**Screening crystals that contain aluminium for a chosen value of the isotopically pure lattice thermal conductivity at 300 K**

Using PET-OMAD-S in UPET, we calculate the isotopically pure lattice thermal conductivity at 300 K of 11 crystals that contain aluminium one at a time until one comes to 40.5 W/(m K), within 5.0 W/(m K).

The following table collects the transverse speed of sound of the candidates, as found in earlier calculations.

```
candidate,transverse speed of sound (km/s)
GaAlP2 (I-42d),3.67
Al2PN (Pmn2_1),4.39
AlGaSbAs (P3m1),2.46
Al2Ga4Sb3P3 (P3m1),2.57
AlGa2AsP2 (I-4m2),3.25
Al2InSbP2 (I-4m2),2.82
AlCd2AgSe4 (I-42m),1.77
GaAlN2 (P-4m2),4.74
Al2Ga4As3P3 (P3m1),3.06
AlB3N4 (P-43m),8.14
AlGa2SbP2 (I-4m2),2.89
```

We choose with a rule drawn from earlier results for crystals that contain aluminium: a higher transverse speed of sound mostly means a higher isotopically pure lattice thermal conductivity at 300 K. For the first candidate, AlB3N4, the calculation gives 141.4 W/(m K). Too high. The next candidate, GaAlN2, has a lower transverse speed of sound (4.74 km/s) and gives 138.6 W/(m K). The result lies above the target. We therefore move to AlGaSbAs, with a lower transverse speed of sound of 2.46 km/s, and obtain 14.9 W/(m K). A straight line through the last two results puts the target at a transverse speed of sound of about 2.93 km/s. Of the candidates left, AlGa2SbP2 comes nearest (2.89 km/s), and it gives 18.1 W/(m K). Since this falls short, we choose a candidate with a higher transverse speed of sound, namely GaAlP2 (3.67 km/s). Its result is 39.4 W/(m K). This result is within the tolerance of the target value, so the search stops, having needed five runs.